Selecting among films with (101) faces by their work functions

Using VASP 6.6.1 at the PBEsol level, I search 15 films with (101) faces for a work function of 4.81 eV, with a tolerance of 0.06 eV, calculating one candidate at a time.

The mean nearest-neighbour distance of each candidate is known from earlier calculations and is listed in the table below.

| candidate | crystal structure | film | mean nearest-neighbour distance (Å) |
|---|---|---|---|
| Pt3TeS2(101) | – | 9 Å, Te at the surface | 2.3216 |
| Hf2Ge(101) | I4/mcm | 10.2 Å | 2.7347 |
| Ta2Co(101) | I4/mcm | 5.7 Å | 2.4920 |
| SrCu2As2(101) | I4/mmm | 7.7 Å | 2.5191 |
| AgO(101) | P4_2/mmc | 8.3 Å | 2.0444 |
| Ta2Be(101) | I4/mcm | 5.7 Å | 2.4351 |
| AuPd3Pt2(101) | – | 14 Å, Au at the surface | 2.7353 |
| RhPb2(101) | I4/mcm | 4.4 Å | 2.7392 |
| Pt2Si(101) | I4/mmm | 6.6 Å | 2.3954 |
| WSi2(101) | I4/mmm | 5.9 Å | 2.5349 |
| Co2B(101) | I4/mcm | 6.4 Å | 2.0315 |
| Ta2Si(101) | I4/mcm | 5.8 Å | 2.5562 |
| Zr2Ir(101) | I4/mcm | 6.4 Å | 2.6534 |
| BaRu2SbAs(101) | – | 8 Å, Sb at the surface | 2.6100 |
| FeO(101) | P4_2/mmc | 9.7 Å | 1.8606 |

Among films with (101) faces, a larger mean nearest-neighbour distance has mostly gone with a smaller work function in earlier results, and I rely on this to choose among the candidates. A first calculation for Ta2Co(101) yields 4.31 eV. With the result below the target, I move to Pt3TeS2(101), whose mean nearest-neighbour distance of 2.3216 Å is smaller. The calculation gives 4.76 eV. The calculation for Pt3TeS2(101) gives 4.76 eV and thus meets the target. In total, I needed two runs.